The aim is to locate the strain along [100] under uniaxial stress for which TiTaSi4 (F222) has a volume per atom of 14.196 Å³, accurate to 0.010 Å³, and VASP 6.6.1 calculations at the PBE level serve this purpose. Only the settings -2.4, -1.6, -0.8 and 0 % are accessible to the calculations, which restricts the comparison to these points.

The first run, at −0.8 %, gives 14.349 Å³. The result so far was too high, and since stretching a crystal usually gives it more volume, the next run used −2.4 %, which gave 14.195 Å³. This value is within the tolerance of the target, so no further runs were needed, and the search was complete after two runs. Interpolated between the runs, the setting for a value of precisely 14.196 Å³ is about −2.390 %.